Band gap across crystals of space group Pm-3m that contain oxygen

Which of 10 crystals of space group Pm-3m that contain oxygen has a band gap of 2.3 eV, within 0.2 eV? Candidates are calculated one at a time with HSE06@PBE in GPAW 26.7.0. Before these calculations, all crystal structures had been relaxed with r2SCAN. Candidates and their known mean atomic mass:

| candidate | mean atomic mass (u) |
|---|---|
| K3IO | 52 |
| Hf3SnO8 | 65 |
| Ca3ZnO4 | 31 |
| Li3BrO | 23 |
| Li3ClO | 14 |
| Rb3BrO | 70 |
| K3BrO | 43 |
| K3AuO | 66 |
| ZrHf3O8 | 63 |
| Na3ClO | 24 |

Among crystals of space group Pm-3m that contain oxygen, a higher mean atomic mass has mostly gone with a smaller band gap in earlier results, so the choice is made with that in mind.

Na3ClO is calculated first and gives 3.7 eV. Too high. Next is Ca3ZnO4, which has a higher mean atomic mass (31 u), giving 2.6 eV. Above target, so the next pick is K3BrO, whose mean atomic mass, 43 u, is higher. Result: 2.4 eV. Found it. This crystal meets the tolerance after three runs.